The aim is to find the strain along [100] under uniaxial stress at which the transverse strain of In4SbAs3 (Cm) reaches −0.224 %, within 0.040 %. Calculations with PBEsol in VASP 6.6.1 answer this. Calculations could be carried out at -1.6, -0.8, +0.8 and +1.6 % and at no other settings.

Run one is at +1.6 %, with a result of −0.391 %. The result so far is too low. It is known that a crystal that is stretched in one direction usually shrinks across it. The next run therefore uses +0.8 %. It gives −0.197 %. This is close enough to the target value of −0.224 %. The search therefore ends.